This section searches 12 crystals of four elements for one with a density of 6.8 g/cm³, to within 0.3 g/cm³. Candidates are calculated one at a time with r2SCAN in the unnamed code.

For all candidates the mean atomic mass is available in advance, as shown below.

```
candidate   structure  mean atomic mass (u)
RbCuAgBr4       I-4m2                  82.4
AlGaPN            R3m                  35.4
Ca2MgGe2Pb      P-4m2                  76.2
NbCrW2P2         P4mm                  95.8
GaInSbAs         Pmm2                  95.3
PtGeTeSe       P4/mmm                 118.6
InAgAu2Sn2       Immm                 142.3
TiNbMn2O8        Cmmm                  31.6
Sr2TiBiO6      P4/mmm                  52.8
KNb2BiO6        Fm-3m                  53.0
Si3GeSnC3          Pm                  39.0
VMoSiC           P3m1                  46.7
```

The choice was guided by a trend seen in earlier results for crystals of four elements, namely that a higher mean atomic mass mostly comes with a higher density.

For TiNbMn2O8, the first candidate, the density is 5.0 g/cm³.

The value falls short of the target, and the search therefore moves to a higher mean atomic mass. For KNb2BiO6, with a mean atomic mass of 53.0 u, the result is 6.7 g/cm³.

At 6.7 g/cm³, KNb2BiO6 falls within the tolerance, and it is taken as the answer. In all, two runs were needed.